Which biaxial strain in the (0001) plane brings the in-plane stress of TiAs (P6_3/mmc) to 3.42 GPa, within 0.30 GPa? Calculations with PET-OMat-S, done in UPET 0.3.1, settle this. Only the settings -2, -1, +1 and +2 % can be computed.

First run at -2 %. Result: -3.26 GPa.

The value so far is too low. Since more stretching needs more tensile stress, the next setting is +1 %. It gives 1.61 GPa.

The last two runs define a straight line. It meets the target near +2.1 %. The closest setting is +2 %, which gives 3.24 GPa.

This lies within the tolerance. The search is complete after three runs.